Finding the pressure that gives NbAlO4 (P2_1/c) the lattice parameter b we want

We want the pressure at which the lattice parameter b of NbAlO4 (P2_1/c) reaches 4.887 Å, within 0.003 Å, and we find it with PW91 calculations in VASP. The settings we can actually compute are 0, 3, 6 and 9 GPa, and that is the full list.

At 9 GPa, our first calculation gives 4.847 Å.
Right now we are too low. Here the physics helps: pressure usually shortens the lattice parameters. That points us to 3 GPa, which gives 4.886 Å.
This one lands close enough to 4.887 Å, inside the tolerance, and the search ends.